Which of these 11 films that contain oxygen has an electron affinity of 4.00 eV, within 0.20 eV? We find out by calculating one candidate after another with PBE in VASP.

The table lists the mean nearest-neighbour distance of every candidate, taken from earlier calculations.

| candidate | crystal structure | film | mean nearest-neighbour distance (Å) |
|---|---|---|---|
| LiTaO3(0001) | R-3 | 9.7 Å | 1.9547 |
| Hf5Se2O8(001) | – | 13 Å, Se at the surface | 2.1315 |
| TiSiO4(100) | Cmmm | 9.5 Å | 1.7912 |
| Y2O3(11-20) | P-3m1 | 7.3 Å | 2.1685 |
| Mg3ZnO4(11-20) | R-3m | 7.6 Å | 2.0509 |
| SiO2(001) | P4_2/mnm | 4.0 Å | 1.6667 |
| GeSnO4(001) | P2_1/c | 7.5 Å | 1.9020 |
| TiNiO3(0001) | R-3 | 9.2 Å | 1.8734 |
| BaO(110) | rock salt | 11.9 Å | 2.5680 |
| Sr2ZrSnO6(100) | I4/m | 8.7 Å | 2.1319 |
| Ti2O3(100) | Pnma | 3.9 Å | 1.9572 |

Earlier results on films that contain oxygen link the two properties. Where the mean nearest-neighbour distance is larger, the electron affinity is mostly smaller, and this guides which candidate to try.

1. The first run, for SiO2(001), gives 5.08 eV.
2. Above target. Next is TiSiO4(100), with a larger mean nearest-neighbour distance of 1.7912 Å. Result: 6.80 eV.
3. The result for TiSiO4(100) moved away from the target, against the rule of thumb. So the mean nearest-neighbour distance is not all that counts. The search goes on. Since that is too high, we pick a crystal with a larger mean nearest-neighbour distance, namely Y2O3(11-20) at 2.1685 Å. It gives 1.65 eV.
4. On a straight line through the last two points, the target needs a mean nearest-neighbour distance of roughly 1.9963 Å. Nearest among those left: Ti2O3(100), at 1.9572 Å. It gives 4.04 eV.

This is the crystal that was sought, with a value matching 4.00 eV.